Goal: a lattice parameter a of 7.54 Å for Bi2Te3 (R3m), within 0.02 Å, by choice of share of Te replaced by Se. The runs are done with rVV10 in the unnamed code. Only the settings 0, 33.3, 66.7, 83.3 and 100 % are available for runs.

Starting at 100 % gives 7.29 Å. The first result, taken at an end of the range, was too low. This leaves only one direction open. Running with 66.7 % gives 7.39 Å.

The last step went the right way but not far enough. The next run, at 33.3 %, gives 7.54 Å. This meets the target of 7.54 Å within the tolerance, and the search stops.

All runs from this section are collected in the following table in the order they were carried out.

```
share replaced (%),a (Å)
100,7.29
66.7,7.39
33.3,7.54
```